We look for the thickness of a film with (010) faces at which the mean nearest-neighbour distance of Al4SbAs2P (Cm) reaches 2.412 Å, within 0.001 Å, using SevenNet-0 in SevenNet. We can run at 4.1, 6.1, 8.1 and 10.2 Å only.

The first run, at 4.1 Å, gives 2.407 Å.

Starting from an extreme setting left just one direction open once the first value proved too low. Next in line is 6.1 Å, which yields 2.412 Å. The target of 2.412 Å is thus met within the tolerance after two runs.